Calculations with SevenNet-0+D3(BJ) in SevenNet are used to find at which share of Cd replaced by Sb the lattice parameter a of CdCl2 (R-3m) equals 3.881 Å, within 0.002 Å. Calculations are available only at 0, 8.33, 14.29 and 25 %.

The first run, at 8.33 %, gives 3.866 Å. This is below the target. One run does not show which way to go, so a second run is made at 0 %. It gives 3.853 Å.

A straight line through the last two runs reaches the target at about 17.9 %. The nearest available setting is 14.29 %, which gives 3.880 Å. This meets the target of 3.881 Å within the tolerance, which ends the search.